Share of Te replaced by S required for a given lattice parameter b of AlSiTe (R-3m)

Question: at which share of Te replaced by S does the lattice parameter b of AlSiTe (R-3m) reach 3.775 Å, within 0.020 Å? Calculations with rVV10 in the unnamed code are used to answer it. Only the settings 0, 25, 50, 75 and 100 % are accessible to the calculations.

The first run, at 50 %, gives 3.905 Å. The value is too high. With a single run the direction is unknown, so a second run follows at 100 %, giving 3.743 Å. The runs at 50 % and 100 % lie on either side of the target. A run at 75 %, between them, yields 3.823 Å. The search stops here without success. 3.775 Å falls between the results for 75 % and 100 %, which are adjacent settings, and neither comes within the tolerance. The nearest value, 3.743 Å, belongs to 100 %. Interpolating linearly gives about 90 % for the target.

The table that follows summarizes every run, in the order in which it was made.

\begin{tabular}{lr}
\hline
share replaced (\%) & b (Å) \\
\hline
50 & 3.905 \\
100 & 3.743 \\
75 & 3.823 \\
\hline
\end{tabular}